Goal: a density of 8.20 g/cm³ for TiCo6Ge6 (P6/mmm), within 0.10 g/cm³, by tuning the share of Ge replaced by Si. Calculations: PET-OMat-S in UPET 0.3.1. Runs are possible at 0, 33.3, 50, 83.3 and 100 % and at no other setting.

First setting tried: 83.3 %. Result: 6.57 g/cm³. Too low. With a single point I cannot tell the direction, so I tried 50 % as well and got 7.27 g/cm³.

Drawing a straight line through the last two points puts the target near 6 %. At 0 %, the nearest available, the result is 8.24 g/cm³. 0 % gives 8.24 g/cm³ and meets the target of 8.20 g/cm³. Total: three runs.